Which strain along [100] under uniaxial stress brings the mean nearest-neighbour distance of In2SbAs (C222) to 2.9239 Å, within 0.0007 Å? Calculations with PBE in VASP 6.6.1 can answer this. Please keep in mind that only -1.5, -1, -0.5 and 0 % can be computed. Intermediate settings are not accessible.

At 0 %, the calculation gives 2.9190 Å. An extreme setting was used first, and the value it produced is too low. The remaining options are all on one side, so the next run is at −0.5 %, with the result 2.9220 Å. Drawing a straight line through the two most recent points puts the target near −0.82 %, so the next run is at −1 %, the closest setting available, and it yields 2.9253 Å. This concludes the search without success. The results for −1 % and −0.5 % lie on either side of the target of 2.9239 Å, and no setting exists between them, but both miss the tolerance. Closest is −1 %, which gives 2.9253 Å. Linear interpolation puts the target at approximately −0.79 %.